Calculations with vdW-DF-cx, run in SIESTA 5.4.2, can tell us at which biaxial strain in the (0001) plane the density of Ga2InBi2Sb (P3m1) comes to 6.44 g/cm³, within a tolerance of 0.01 g/cm³. Only the following settings can be computed: -0.75, 0, +0.75 and +1.5 %.

A first calculation at 0 % yields 6.51 g/cm³. It is known that stretching a crystal usually lowers its density. Because the result obtained so far is too high, the next run uses +1.5 %, and it yields 6.37 g/cm³. Following a straight line through the latest two runs leads to roughly +0.75 %. At +0.75 %, the closest setting, the value is 6.44 g/cm³. This result is within the tolerance, which brings the search to an end.